Which of 11 crystals of space group C2/c that contain oxygen has a minimum direct gap of 1.8 eV, within 0.1 eV? We calculate the minimum direct gap with r2SCAN in VASP 6.6.1, one candidate at a time. Previous calculations provide the mean nearest-neighbour distance of all candidates, and the following table summarizes them.

```
candidate  mean nearest-neighbour distance (Å)
LaNbO4                                  1.9738
NaZnBO3                                 1.6815
Li2TiO3                                 1.9830
LiNbO3                                  1.9363
Cu2PbO2                                 1.9353
Ta2O5                                   1.8964
SbO2                                    1.9967
NaSbO2                                  2.0575
CaMgSi2O6                               1.7312
Si2GeO6                                 1.6399
K2CO3                                   1.7737
```

The choice of the next candidate follows a trend seen in earlier results for crystals of space group C2/c that contain oxygen: a larger mean nearest-neighbour distance mostly comes with a smaller minimum direct gap. The first candidate is NaZnBO3, and its minimum direct gap comes out as 3.8 eV. This result is too high, so we turn to a crystal with a larger mean nearest-neighbour distance: Ta2O5, whose mean nearest-neighbour distance is 1.8964 Å. It gives 3.8 eV. We are above the target and move to SbO2, whose mean nearest-neighbour distance of 1.9967 Å is larger. This gives 2.8 eV. Too high a value calls for a larger mean nearest-neighbour distance. With 2.0575 Å, NaSbO2 fits, and its calculation yields 1.8 eV. The result meets the target of 1.8 eV, so this crystal is the one sought.